The strain along [0001] under uniaxial stress is sought at which the Fermi velocity of CrCuTeSe (P3m1) comes to 3.46 ×10⁵ m/s, to within 0.02 ×10⁵ m/s. Runs use PBEsol with Quantum ESPRESSO. The answer is limited to the computed settings, which are -1.6, -0.8, 0, +0.8 and +1.6 %.

At 0 %, the starting point, the result is 3.37 ×10⁵ m/s.

Below target, direction unknown: a run at -0.8 % gives 3.46 ×10⁵ m/s.

The result meets the target of 3.46 ×10⁵ m/s within the tolerance. The search is complete.